## Picking from crystals that contain gallium by band gap

The question now is which of 15 crystals that contain gallium has a band gap of 1.69 eV, to within 0.10 eV. I calculate the band gap with PBE in VASP, one candidate at a time.

From earlier calculations I already know the volume per atom of each candidate:

| candidate | structure | volume per atom (Å³) |
|---|---|---|
| Y6ScGaN8 | C2/m | 13.77 |
| Cr3GaN | Pm-3m | 11.17 |
| AlGa2P3 | I-4m2 | 20.87 |
| LaAl2Ga2 | P-3m1 | 23.18 |
| KGaBr3 | R3c | 31.79 |
| Al2Ga2GeO8 | Cm | 10.79 |
| GaInP2 | Pca2_1 | 23.46 |
| Ga3InN4 | R3m | 12.82 |
| GaF3 | R-3c | 12.48 |
| Al2GaN3 | R3 | 11.01 |
| Hf6GaSn | P-6m2 | 21.02 |
| Ga3InSb2N2 | R3m | 21.35 |
| Ga2In4Sb3As3 | Pmn2_1 | 30.92 |
| Ga3NO3 | R-3m | 10.70 |
| Ga2B2Sb3P | Fmm2 | 21.48 |

I rely on a pattern seen earlier for crystals that contain gallium: those with a larger volume per atom mostly show a smaller band gap. To begin, I calculate Hf6GaSn and obtain a band gap of 0.00 eV. Since the value lies below the target, I choose a crystal with a smaller volume per atom. This is GaF3 (12.48 Å³), which gives 4.62 eV. Since the value lies above the target, I choose a crystal with a larger volume per atom. This is AlGa2P3 (20.87 Å³), which gives 1.68 eV. The result lies within the tolerance of the target, which makes this the crystal I wanted.